We sought the strain along [111] under uniaxial stress at which the mean nearest-neighbour distance of PbSe (rock salt) reaches 3.0825 Å, within 0.0005 Å, using PBEsol calculations in CP2K 2026.2. Only the settings -3.6, -2.4, -1.2 and 0 % are accessible in the present set of runs.

A first calculation at -2.4 % results in 3.0798 Å.

At this stage the result was too low. It is known that stretching a crystal usually moves its atoms apart, so -1.2 % was chosen next, giving 3.0828 Å. This lies within the tolerance, and the search for 3.0825 Å ended after two runs.